At which thickness of a film with (11-20) faces does the band gap of MgCd3Se3S (R3m) come to 1.724 eV, within 0.030 eV? This is answered by PBEsol calculations carried out in VASP. Runs are restricted to 4.2, 6.4, 8.5 and 10.6 Å, and no other settings can be used.

A first run is made at 6.4 Å, giving 1.789 eV.

This is too high, and the direction is not yet known, so a second run is made at 4.2 Å. It gives 2.198 eV.

The step was in the wrong direction. At 8.5 Å, on the opposite side, 1.704 eV is obtained.

This is within the tolerance, and the search ends.